The question here is the biaxial strain in its plane at which the maximum zone-centre phonon frequency without LO shift of WAsBr (single layer) comes to 258.0 cm⁻¹, within 0.5 cm⁻¹. It is answered by calculations with PET-OMAD-S in UPET 0.3.1. Calculations can be done at 0, +0.5, +1 and +2 % and at no other setting.

The first run, at 0 %, gives 259.1 cm⁻¹.

A value that is too high at the outermost setting leaves a single direction open. The search therefore continues with +1 % and obtains 253.8 cm⁻¹.

The target lies between the results at 0 % and +1 %, so the next run is at +0.5 %, between them. It gives 256.5 cm⁻¹.

The search ends without a setting within the tolerance. Between 0 % and +0.5 %, which are adjacent, the result crosses 258.0 cm⁻¹, and 0 % comes closest with 259.1 cm⁻¹. Interpolating linearly between them gives roughly +0.21 %.

The table below lists every run described above, in the order in which it was made.

| strain (%) | max. phonon at Γ, no LO shift (cm⁻¹) |
|---|---|
| 0 | 259.1 |
| 1 | 253.8 |
| 0.5 | 256.5 |